Which of 12 films that contain oxygen reaches an ionisation energy of 6.658 eV, within 0.100 eV? PBE calculations in VASP 6.6.1 test one candidate at a time. Structures come from an earlier relaxation with PBEsol.

The table lists the band gap of each candidate, as known from earlier calculations.

```
candidate,crystal structure,film,band gap (eV)
Hf2Ti2SeO7(100),–,"8 Å, Se at the surface",2.6
BaSr4O5(010),Immm,10.4 Å,2.3
ZnO(10-10),wurtzite,5.6 Å,1.3
ZrHfO4(010),Pc,15.7 Å,3.8
MgO2(11-20),R-3m,4.8 Å,2.0
Ta2O5(010),Pmmn,6.5 Å,2.0
MgZn3O4(11-20),R3m,6.4 Å,1.7
Cd2SnO4(010),Pbam,14.9 Å,0.6
Bi4PClO4(010),C2/m,3.8 Å,1.0
ZrSiO4(001),I4_1/a,5.2 Å,4.2
Al2O3(11-20),R-3c,4.8 Å,3.0
CdSO4(100),Pmn2_1,16.3 Å,3.0
```

For films that contain oxygen, earlier results suggest that the ionisation energy is mostly higher where the band gap is larger, so the choice follows the band gap. First candidate: Bi4PClO4(010), with an ionisation energy of 4.287 eV. The result is too low. Next comes Al2O3(11-20), whose band gap is larger (3.0 eV). It gives 6.682 eV. This is the crystal that was wanted, and the search ends.